The task is to find the thickness of a hydrogen-capped film with (001) faces that brings the ionisation energy of Ge (diamond) to 5.10 eV, within 0.02 eV. Each run uses optB88-vdW in SIESTA 5.4.2. The crystal structures come from an earlier relaxation with a different method, PBEsol. Only the settings 5.7, 7.1, 8.5 and 9.9 Å are available for this search.

A first run at 5.7 Å returns 5.27 eV.

The first result, from a setting at the end of the range, lies above the target. The remaining settings all lie on one side, and the search picks 7.1 Å from them. This run returns 5.11 eV.

This result is close enough to 5.10 eV, and the search ends after two runs.